Tuning the film height of Al2TeSe (single layer) through the biaxial strain in its plane

To find the biaxial strain in its plane at which Al2TeSe (single layer) attains a film height of 5.300 Å, within 0.007 Å, we performed a series of PET-OMat-S+D3(BJ) calculations with UPET. Since runs are possible only at -1, 0, +1 and +2 %, the answer is restricted to these values.

The first calculation, at 0 %, gives 5.247 Å.

As this falls short of the target and the direction of the dependence was not yet known, we made a second run at +2 % and obtained 5.161 Å.

A straight line through the last two results reaches the target at about -1.2 %. The nearest available setting is -1 %, which gives 5.296 Å.

This value lies within the tolerance, so the search was complete after three runs.

All calculations referred to in the preceding paragraphs are gathered in the table below, listed chronologically.

```
strain (%)  height (Å)
0                5.247
2                5.161
-1               5.296
```